The task is to identify which of 10 films that contain sulfur has an electron affinity within 0.10 eV of 3.02 eV, calculating the electron affinity with HSE06@PBE in GPAW 26.7.0 for one candidate at a time. Lattice parameters and atomic positions were fixed at the values from a PBEsol relaxation. Earlier calculations give the band gap of each candidate, listed below.

\begin{tabular}{lrrr}
\hline
candidate & crystal structure & film & band gap (eV) \\
\hline
Mg2SeS(11-20) & R-3m & 5.6 Å & 1.35 \\
HfSnS4(110) & Imma & 10.3 Å & 1.98 \\
LiGaS2(10-10) & P-3m1 & 18.3 Å & 2.24 \\
LiInS2(11-20) & R3m & 3.8 Å & 4.00 \\
KNa2H3S3(100) & – & 11 Å, K at the surface & 3.90 \\
Cd2SeS(11-20) & P3m1 & 6.3 Å & 2.74 \\
BaSrSn2S4(010) & – & 12 Å, Sr at the surface & 2.37 \\
LiZnPS4(100) & I-4 & 5.7 Å & 3.88 \\
GeSnS2(010) & Cm & 7.8 Å & 1.36 \\
CaZrS3(010) & Pnma & 7.4 Å & 2.37 \\
\hline
\end{tabular}

For films that contain sulfur, earlier results indicate that the electron affinity is mostly smaller where the band gap is larger. The choice of candidates follows this trend.

The first candidate is LiGaS2(10-10), with an electron affinity of 4.63 eV. That is too high, so a crystal with a larger band gap comes next: LiZnPS4(100), with a band gap of 3.88 eV. It gives 3.20 eV. To bring the value down, LiInS2(11-20) is chosen for its larger band gap of 4.00 eV. It yields 3.07 eV. This crystal meets the target of 3.02 eV, and the search stops here.